**Locating a prescribed longitudinal speed of sound within crystals that contain molybdenum**

Which of 8 crystals that contain molybdenum has a longitudinal speed of sound of 6.43 km/s, within 0.05 km/s? The longitudinal speed of sound is calculated with PBEsol in the unnamed code, one candidate at a time.

Earlier calculations give the volume per atom of each candidate:

```
candidate,structure,volume per atom (Å³)
Mo2AsN,P-6m2,12.6
Ti2GaMo,P4/mmm,15.3
NbVMo,I4mm,15.2
VMoSiGe3,Cm,14.1
Mo2SiGe3,Amm2,14.4
Ta2Mo3,I4/mmm,16.1
WMoGeC,P3m1,12.8
NbMo2,I4/mmm,16.0
```

The choice of the next candidate follows a trend from earlier results for crystals that contain molybdenum: where the volume per atom is larger, the longitudinal speed of sound is mostly lower. First, NbVMo is calculated. Result: 5.63 km/s. Since the value is below the target, the search moves to a smaller volume per atom. WMoGeC, at 12.8 Å³, yields 6.44 km/s. This matches 6.43 km/s within the tolerance. The search ends here.